## Biaxial strain in the (100) plane required for a target band gap in La4Y2O9 (C2/m)

Question: at which biaxial strain in the (100) plane does the band gap of La4Y2O9 (C2/m) reach 4.134 eV, within 0.007 eV? The answer is obtained from r2SCAN calculations in VASP 6.6.1. Calculations are available only at -2.25, -1.5, -0.75 and 0 %.

Run 1: 0 %, result 4.231 eV. The value from the first run, taken at the outermost setting, was too high. This left one side of the range open, and -0.75 % was tried next, with the result 4.188 eV. By a linear estimate from the two latest runs, the target lies at about -1.69 %. The run is made at -1.5 %, the nearest possible setting, and gives 4.139 eV. This is within the tolerance of the target, and the search ends.